Finding the biaxial strain in its plane that gives La2GeBr2 (single layer) a chosen mean nearest-neighbour distance

The question here is at which biaxial strain in its plane the mean nearest-neighbour distance of La2GeBr2 (single layer) reaches 3.0993 Å, to within 0.0020 Å. We answer it with PET-MAD-S 1.6 calculations in UPET. The runs are restricted to 0, +0.8, +1.6 and +2.4 %. No other settings can be used.

The first run, at 0 %, gives 3.0794 Å.

The current value is too low. It is known that stretching a crystal usually moves its atoms apart, so +1.6 % is the sensible next step. The run at +1.6 % gives 3.1004 Å.

This meets the target of 3.0993 Å within the tolerance, so no further runs are needed.